The question is which of 11 crystals that contain nitrogen has a Young's modulus of 472.8 GPa, within 20.0 GPa. I calculated the Young's modulus for one candidate at a time, with PET-OMat-S in UPET. Each candidate's volume per atom is known from earlier calculations, as follows:

| candidate | structure | volume per atom (Å³) |
|---|---|---|
| TaWN | R-3m | 12.8 |
| Zr5C2N3 | C2/m | 12.5 |
| AlGa2AsN2 | Pm | 15.6 |
| HfW5N6 | C2/m | 11.1 |
| Y3Al5N8 | Cm | 13.3 |
| K2Li2HfTiN4 | I-42m | 16.5 |
| In4C3N | Pm-3m | 13.7 |
| TiTaN2 | P-3m1 | 10.5 |
| V3CdN | Pm-3m | 13.0 |
| Ta2Nb3N5 | C2 | 11.1 |
| VWN2 | Imm2 | 9.5 |

Earlier results tell us something about crystals that contain nitrogen. When the volume per atom is larger, the Young's modulus is mostly lower. I relied on that.

The search began with TaWN. That gives 194.6 GPa.

The value is too low. Next came VWN2, with a smaller volume per atom of 9.5 Å³. That gives 529.0 GPa.

From the last two runs, a linear estimate gives a volume per atom of roughly 10.1 Å³. TiTaN2 has 10.5 Å³, the nearest of those left. The result is 378.1 GPa.

I stopped the search after three runs without a match. We were aiming for 472.8 GPa. The results and the search rule put the wanted volume per atom between 9.5 Å³ and 10.5 Å³. No candidate left untried has a volume per atom in that window. The closest was VWN2, with 529.0 GPa.